Among 10 crystals of space group P3m1, we want the one whose shear modulus lies within 1 GPa of 49 GPa. We calculate the shear modulus for one candidate at a time with r2SCAN+D3(BJ), using the unnamed code. For each candidate we already have the mean nearest-neighbour distance from previous calculations, as listed here:

```json
[
  {"candidate": "Al3AsP2", "mean nearest-neighbour distance (Å)": 2.37},
  {"candidate": "AlInSbAs", "mean nearest-neighbour distance (Å)": 2.55},
  {"candidate": "W4TeS7", "mean nearest-neighbour distance (Å)": 2.43},
  {"candidate": "PtSnS4", "mean nearest-neighbour distance (Å)": 2.47},
  {"candidate": "In4Se3S", "mean nearest-neighbour distance (Å)": 2.61},
  {"candidate": "Ga4Se3S", "mean nearest-neighbour distance (Å)": 2.42},
  {"candidate": "YScInN3", "mean nearest-neighbour distance (Å)": 2.31},
  {"candidate": "Al4Se3S", "mean nearest-neighbour distance (Å)": 2.41},
  {"candidate": "Mg4Hg2Te3Se3", "mean nearest-neighbour distance (Å)": 2.65},
  {"candidate": "WMoSeS3", "mean nearest-neighbour distance (Å)": 2.42}
]
```

For crystals of space group P3m1, previous results indicate that the shear modulus mostly falls as the mean nearest-neighbour distance rises: a larger mean nearest-neighbour distance tends to mean a lower shear modulus. The choice of candidate follows this trend.

Run 1: PtSnS4, giving 27 GPa. The result falls short, so we pick Al4Se3S, with a smaller mean nearest-neighbour distance of 2.41 Å. Its result is 19 GPa. Al4Se3S went the wrong way, contrary to the rule of thumb. Clearly the mean nearest-neighbour distance does not decide everything here, and we carry on. To bring the value up toward the target, we try a smaller mean nearest-neighbour distance. YScInN3, at 2.31 Å, gives 114 GPa. The last two results, joined by a straight line, indicate a mean nearest-neighbour distance of about 2.38 Å. The next candidate is therefore Al3AsP2, whose mean nearest-neighbour distance of 2.37 Å is closest, and the calculation gives 49 GPa. That meets the requirement, and this crystal is the one the search was after. The search took four runs.